Identification of a crystal of prescribed band gap among crystals of space group C2/c

A band gap of 0.809 eV, to within 0.100 eV, is sought among 9 crystals of space group C2/c. One candidate at a time is calculated with LDA in GPAW 26.7.0. All crystal structures had first been relaxed with PBE before the values were calculated.

Each candidate is listed with its mean atomic mass, which is known beforehand.

```
candidate	mean atomic mass (u)
Zn2As3I	80
Ca3Al2N4	26
KMnS2	40
KSbS2	56
PtRu2	132
NaGaSi2O6	24
TiSiGe	50
Al2Ge2O7	28
NaBiO2	66
```

Among crystals of space group C2/c, those with a higher mean atomic mass have mostly been found to have a smaller band gap. The choice is guided accordingly. Starting with KSbS2, the result is 1.450 eV. As the value lies above the target, NaBiO2 is selected, having a higher mean atomic mass of 66 u. It gives 1.102 eV. A straight line through the last two results puts the target at a mean atomic mass of about 74 u. Of the candidates left, Zn2As3I comes nearest, at 80 u. It gives 0.821 eV. The search is ended here, since this crystal is the one sought. It was found after three runs.